Using PBE in GPAW, we calculate the ionisation energy of candidates from a set of 15 films that contain titanium, one at a time, until one lies within 0.10 eV of 7.78 eV. The geometries come from an earlier relaxation with PBEsol.

Earlier calculations give the band gap for each of the candidates, as listed below.

| candidate | crystal structure | film | band gap (eV) |
|---|---|---|---|
| TiZnO3(0001) | R-3 | 9.2 Å | 3.208 |
| Hf3TiO8(010) | Immm | 10.1 Å | 2.230 |
| HfTiO4(001) | P2/c | 5.0 Å | 2.741 |
| TiGeO4(100) | Pmn2_1 | 8.7 Å | 2.199 |
| TiPdSi(110) | half-Heusler | 10.3 Å | 0.163 |
| TiSiGeC(11-20) | P3m1 | 7.3 Å | 0.383 |
| Ti2SO3(001) | – | 9 Å, S at the surface | 2.017 |
| Ti4SeO7(100) | – | 12 Å, Se at the surface | 1.181 |
| TiGe2O6(001) | C2 | 17.3 Å | 3.635 |
| TiSiC2(11-20) | P3m1 | 6.5 Å | 0.821 |
| TiO2(010) | Pnma | 7.5 Å | 3.380 |
| ZrTiO4(010) | Pc | 5.0 Å | 3.195 |
| TiSiO4(100) | Cmmm | 15.6 Å | 1.003 |
| TiWO4(100) | Imm2 | 8.0 Å | 0.254 |
| MgTiIn2N4(11-20) | P-6m2 | 8.8 Å | 0.409 |

We can use a trend from earlier results here. For films that contain titanium, those with a larger band gap mostly also have a higher ionisation energy.

1. The search begins with Ti4SeO7(100). Its ionisation energy is 6.47 eV.
2. That is too low, so we move to a crystal with a larger band gap: Hf3TiO8(010), at 2.230 eV. It gives 7.17 eV.
3. Drawing a straight line through the last two points, we expect the target near a band gap of 3.144 eV. We pick ZrTiO4(010) (3.195 eV), the nearest remaining, and get 7.67 eV.
4. A linear estimate from the last two results points to a band gap of roughly 3.407 eV. The closest candidate left is TiO2(010), at 3.380 eV, which gives 7.71 eV.

This crystal meets the target of 7.78 eV within the tolerance, so we stop after four runs.